Our aim was to identify, among 12 films that contain tungsten, a crystal with a density of states near the Fermi level of 0.557 states/eV per atom to within 0.030 states/eV per atom. Each candidate's density of states near the Fermi level was calculated in turn with LDA in the unnamed plane-wave code. For each of the candidates, the mean nearest-neighbour distance is available from previous calculations, as shown below.

| candidate | crystal structure | film | mean nearest-neighbour distance (Å) |
|---|---|---|---|
| WMo2C3(11-20) | P-6m2 | 5.8 Å | 2.07 |
| Ti2Ta5W7(100) | – | 11 Å, Ti at the surface | 2.67 |
| TaW(100) | Cmmm | 9.6 Å | 2.67 |
| NbWCN(010) | Cm | 8.7 Å | 2.10 |
| Ta5Nb2W7(100) | – | 11 Å, Nb at the surface | 2.68 |
| HfWN2(11-20) | P-6m2 | 4.4 Å | 2.07 |
| TiW(100) | Cmmm | 9.4 Å | 2.62 |
| WMoSi4(100) | Cmmm | 9.0 Å | 2.51 |
| Ti5WC6(100) | C2/m | 12.8 Å | 2.08 |
| WMo2(10-10) | CdI2 type | 7.6 Å | 2.56 |
| Ta5W7Mo2(100) | – | 11 Å, Mo at the surface | 2.66 |
| WSiGe(010) | Cmmm | 4.0 Å | 2.53 |

Earlier results for films that contain tungsten show that those with a larger mean nearest-neighbour distance mostly also have a higher density of states near the Fermi level, and this was used to guide the choice of candidates. Our starting point was TiW(100), for which the calculation gave 1.363 states/eV per atom. Since the value lay above the target, the next candidate was WMo2C3(11-20), which has a smaller mean nearest-neighbour distance of 2.07 Å, and its calculation returned 0.572 states/eV per atom. That matches the target of 0.557 states/eV per atom, and the search was complete.